The target is a strain normal to the plane of 1.08 % for NiO2 (P-3m1). A deviation of up to 0.20 % is acceptable. We change the biaxial strain in the (0001) plane and calculate with r2SCAN+rVV10 in the unnamed code. Only the following settings can be chosen for a run: -1.5, -0.75, +0.75 and +1.5 %.

Let us start with −0.75 %. The result is 0.79 %.

The current value is too low. Here the physics helps, since a crystal that is stretched in a plane usually gets thinner across it. The next setting is therefore −1.5 %. It gives 1.56 %. The settings −1.5 % and −0.75 % are neighbours. The target of 1.08 % lies between their results. Neither result is within the tolerance, though. The closer one is −0.75 %, with 0.79 %. A straight line between the two results reaches the target at about −1.03 %.